We searched for the biaxial strain in the (001) plane that brings the minimum direct gap of Li3AgH8N4 (I-4) to 3.592 eV within 0.004 eV, calculating each setting with HSE06@PBE in GPAW 26.7.0. Each structure was first relaxed with PBEsol, and these calculations started from the result. Calculations are available only at -3, -1.5, 0, +1.5 and +3 %, so the answer is limited to these settings.

At 0 %, the starting point, the result is 3.557 eV. This is too low, and since one run does not show which way to go, we made a second run at +3 %, which gives 3.509 eV. From a straight line through the two latest points, the target should lie at about -2.2 %. The closest setting, -1.5 %, gives 3.575 eV. A linear estimate from the last two runs points to about -2.7 %. We used -3 %, as near to this as possible, and found 3.591 eV. This is within the tolerance, which ends the search after four runs.

For reference, the runs just described are summarised below in the order in which they were performed.

| strain (%) | minimum direct gap (eV) |
|---|---|
| 0 | 3.557 |
| 3 | 3.509 |
| -1.5 | 3.575 |
| -3 | 3.591 |